**Choice of biaxial strain in the (001) plane for a target density of Ba2Ti2Co2As4O (I4/mmm)**

Runs with CHGNet 0.3.0 in the chgnet package determine at which biaxial strain in the (001) plane the density of Ba2Ti2Co2As4O (I4/mmm) comes to 5.942 g/cm³, within 0.006 g/cm³. Runs can be made at -1.2, 0, +1.2 and +2.4 % and at no other settings.

We start at +2.4 % and obtain 5.925 g/cm³. The result so far is too low. The search continues on the side indicated by the fact that stretching a crystal usually lowers its density, with +1.2 % giving 5.956 g/cm³. None of the available settings meets the target. The results for +1.2 % and +2.4 %, which are neighbours, enclose 5.942 g/cm³ but both lie outside the tolerance. Of the two, +1.2 % is closer, with 5.956 g/cm³. Linear interpolation gives an estimate of about +1.7 %.